### Matching a target degree of spin polarisation near the Fermi level within a set of crystals that contain antimony

Goal: a degree of spin polarisation near the Fermi level of 25.55 %, within 4.00 %. Candidates: 9 crystals that contain antimony. Method: LDA in CP2K 2026.2, one candidate per run. Geometry: relaxed with PBE before the calculations shown here. Each candidate has a known mean atomic mass, as follows:

| candidate | structure | mean atomic mass (u) |
|---|---|---|
| Ca2VSbO6 | I4/m | 34.89 |
| Mn2SbAsO6 | R3m | 40.26 |
| Mn3Ni3SbP2 | P-6 | 58.29 |
| Mn2AlSb | P2_1 | 64.65 |
| TiMnSbAs | P3m1 | 74.87 |
| CrAlCuSb | P2_1 | 66.07 |
| Cr2SbP | P-6m2 | 64.18 |
| FeSb2 | Pnnm | 99.79 |
| Mn2BiSb | P-6m2 | 110.15 |

We use a trend from earlier results. In crystals that contain antimony, the degree of spin polarisation near the Fermi level is mostly lower when the mean atomic mass is higher. First candidate: Mn2SbAsO6. Result: 100.00 %. Above the target. Next candidate: TiMnSbAs, with a higher mean atomic mass of 74.87 u. Result: 9.27 %. A straight line through the last two results reaches the target at a mean atomic mass near 68.66 u. The closest candidate still left is CrAlCuSb (66.07 u), which gives 3.79 %. This is further from the target, not closer. So mean atomic mass does not explain everything. The search continues after CrAlCuSb. Since the result is too low, we choose a crystal with a lower mean atomic mass. This is Mn3Ni3SbP2, at 58.29 u. Its result is 22.29 %. So this is the crystal we were looking for.